The question was which of 9 crystals of space group R3m had a volume per atom of 22.534 Å³, within 0.700 Å³. The volume per atom was calculated with r2SCAN in VASP 6.6.1, one candidate at a time.

Before the search, the mean atomic mass of every candidate was available. These values are listed in the table that follows.

| candidate | mean atomic mass (u) |
|---|---|
| KYBr2Cl2 | 59.79 |
| Ga5As4P | 67.93 |
| TiMoSiC | 45.98 |
| GeC | 42.32 |
| Al3In2As3P2 | 59.73 |
| GaCdSbSe | 95.72 |
| MgZnCd2S4 | 55.34 |
| Cd2TeSe | 107.85 |
| GaBN2 | 27.14 |

The selection was guided by earlier results for crystals of space group R3m, in which the volume per atom was mostly larger where the mean atomic mass was higher. Starting with KYBr2Cl2, the calculation gave 30.515 Å³. The value lay above the target. The next candidate therefore had a lower mean atomic mass: GeC, with 42.32 u, which gave 11.930 Å³. A linear estimate from the last two results placed the target near a mean atomic mass of 52.29 u. The closest remaining candidate was MgZnCd2S4, with 55.34 u, which gave 23.225 Å³. With this, the crystal in question had been found, and the search concluded.